At what strain along [1-100] under uniaxial stress does the minimum direct gap of WSe2 (P6_3/mmc) come to 1.73 eV, within 0.01 eV? I answered this with r2SCAN calculations in VASP. The geometries come from an earlier relaxation with PBE+D3(BJ). Because the available runs cover just -1.6, -0.8, 0, +0.8 and +1.6 %, the question can only be answered to the resolution of these settings.

At -1.6 %, the first calculation gives 1.78 eV. The first run used the setting at one end of the available range, and the value it gave was too high. This meant that only the settings on one side of it were left to try, so the next run used -0.8 %, which gave 1.73 eV. Since this is within the tolerance, the search stopped at this point, having taken two runs.